Let me now determine at which pressure the lattice parameter a of TaSO (Cmmm) equals 6.69 Å to within 0.01 Å. I calculate it with PBE, running CP2K. For this question I work with the settings 0, 2, 4, 6 and 8 GPa only, because those are the ones at which a run can be done.

To start, I take 0 GPa and get 6.75 Å. The value so far is too high. Since pressure usually shortens the lattice parameters, I move to 2 GPa, which gives 6.72 Å.

A straight line through the last two runs reaches the target at about 4.0 GPa. The nearest setting available is 4 GPa, which gives 6.69 Å. That meets the target 6.69 Å within the tolerance, and I stop.

I collect every run from the steps above in the following table, in the order in which they were made.

```
pressure (GPa)  a (Å)
0                6.75
2                6.72
4                6.69
```